Goal: find, among 12 crystals that contain bismuth, a crystal whose formation energy is −0.58 eV/atom give or take 0.09 eV/atom. Method: MACE-MPA-0, code: MACE 0.3.16, one crystal per run.

Earlier calculations give the volume per atom for each candidate, as listed below.

```
candidate              volume per atom (Å³)
LuBi2 (Cmce)                           29.7
LiCo4Bi2P (P4/mmm)                     19.5
GaBi5 (P-62m)                          30.2
NaZr2BiO6 (Amm2)                       15.0
InBi (Immm)                            30.6
MnBi (NiAs type)                       22.6
ScGa2BiO6 (R3)                         11.8
ScNiBi (half-Heusler)                  20.5
AuPdBi8 (C222)                         29.6
Ga2InBiO6 (P-3m1)                      12.9
In2Ni6BiSb (Pmm2)                      16.3
Pd4Bi3Sb (P-6m2)                       22.7
```

Among crystals that contain bismuth, a larger volume per atom mostly goes with a higher formation energy, according to earlier results. This tells us where to look first.

Our first calculation is for Ga2InBiO6: −1.73 eV/atom.

Since we fell short, we look for a larger volume per atom. ScNiBi, at 20.5 Å³, gives −0.63 eV/atom.

This is close enough to the target of −0.58 eV/atom, and the search ends with this crystal after two runs.